Target: a lattice parameter c of 11.057 Å for Mg3Zn3Cd2S8 (Cmm2), within 0.010 Å, set by share of Zn replaced by Be. Runs use PBEsol in VASP 6.6.1. The choice of setting is restricted to 0, 33.3, 66.7 and 100 %.

The search begins at 100 %, giving 10.976 Å. The first run used an extreme setting and gave a value that is too low, which leaves settings on one side only. The next is 66.7 %, giving 10.980 Å. The change went the right way but not far enough. At 33.3 %, further on, the result is 11.055 Å. The target 11.057 Å is met within the tolerance, which ends the search after three runs.